At what biaxial strain in the (0001) plane does the minimum direct gap of WMoSe4 (P-6m2) reach 1.31 eV, within 0.01 eV? Calculations with LDA in GPAW are used to answer this. The available settings are limited to -0.75, 0, +0.75 and +1.5 %.

A first calculation at 0 % gives 1.39 eV.

This lies above the target, and the direction is not yet known. The second run, at +1.5 %, gives 1.24 eV.

The last two runs, joined by a straight line, point to about +0.80 %. At +0.75 %, the nearest available setting, the result is 1.31 eV.

The result lies within the tolerance, so the search stops here.

Below, the runs described in this section are listed in the order of execution.

```
strain (%)  minimum direct gap (eV)
0                              1.39
1.5                            1.24
0.75                           1.31
```